### Finding the share of Si replaced by As that gives Si5Ge3 (Pm) a target distance to the site's neighbours

At what share of Si replaced by As does the distance to the site's neighbours of Si5Ge3 (Pm) come to 2.3856 Å, within 0.0050 Å? To find out, we ran PBEsol calculations in GPAW at several settings. The calculations can only be carried out at 0, 5, 10 and 20 %, so the answer has to come from among these settings.

Starting from 5 %, the result is 2.4676 Å. The value is too high, and one run cannot show which direction helps, so we add a run at 0 %, giving 2.3840 Å. This meets the tolerance, and the search is finished. Interpolated between the runs, the setting for exactly 2.3856 Å comes out at about 0.10 %.